**Mo2SiC (P-6m2): setting the volume per atom by share of Mo replaced by W**

The question is which share of Mo replaced by W brings the volume per atom of Mo2SiC (P-6m2) to 12.801 Å³, within 0.007 Å³. Calculations with SevenNet-0 in SevenNet 0.13.0 answer it. The available settings are 0, 33.3, 50, 83.3 and 100 %. No others can be run.

First setting: 33.3 %. Result: 12.912 Å³. That is too high. The direction is not yet clear, so a second run follows at 83.3 %. It gives 12.822 Å³. A straight line through the last two results points to roughly 95 %. The next run uses 100 %, the nearest setting. It yields 12.800 Å³. This meets the target of 12.801 Å³ within the tolerance. The search stops after three runs.